Out of 13 crystals that contain zinc we seek one whose maximum zone-centre phonon frequency without LO shift is 723 cm⁻¹ to within 20 cm⁻¹, computing the maximum zone-centre phonon frequency without LO shift for one candidate at a time with PET-MAD-S 1.6 in UPET.

Known values of the mean atomic mass for the candidates are as follows.

```
candidate           mean atomic mass (u)
Ca2MgZnPd (Imm2)                    55.3
CaZn2As2 (P-3m1)                    64.1
ZnPbTe2 (P-4m2)                    131.9
BaZn2Si2 (Imm2)                     64.9
LiY2Zn8In (Pmmm)                    68.6
MgZnGa (I-4m2)                      53.1
MgZn2SeS2 (P3m1)                    49.7
LiZnC12 (P6/mmm)                    15.5
Zn3Be2SeS4 (I-4m2)                  42.1
ZnAl (WC type)                      46.2
Zn4PtTe4Se (P4mm)                  104.6
ZnGaAuSe3 (Cm)                      94.8
ZnSiN2 (P-6m2)                      30.4
```

A guide for the search comes from earlier results for crystals that contain zinc. Within this group, a higher mean atomic mass mostly goes with a lower maximum zone-centre phonon frequency without LO shift.

1. The first candidate is MgZn2SeS2, with a maximum zone-centre phonon frequency without LO shift of 360 cm⁻¹.
2. Because the last result falls short of the target, ZnSiN2 is taken next for its lower mean atomic mass of 30.4 u. Its result is 733 cm⁻¹.

The deviation is within the tolerance. The crystal sought has therefore been found after two runs.